# On the pressure at which KNi2Se2 (I4/mmm) attains a set lattice parameter a

Target: a lattice parameter a of 3.87 Å for KNi2Se2 (I4/mmm), within 0.01 Å, reached by adjusting the pressure. Each run is an r2SCAN calculation in VASP 6.6.1. Calculations are possible at 0, 1.5, 3 and 4.5 GPa and at no other setting.

A first run at 0 GPa gives 3.92 Å.

So far the result is too high. It is known that pressure usually shortens the lattice parameters. The next setting was therefore 1.5 GPa, which gave 3.89 Å.

A linear estimate from the last two runs puts the target near 2.5 GPa. The closest setting available is 3 GPa, which gives 3.87 Å.

The search is complete after three runs: at 3 GPa, the result is 3.87 Å.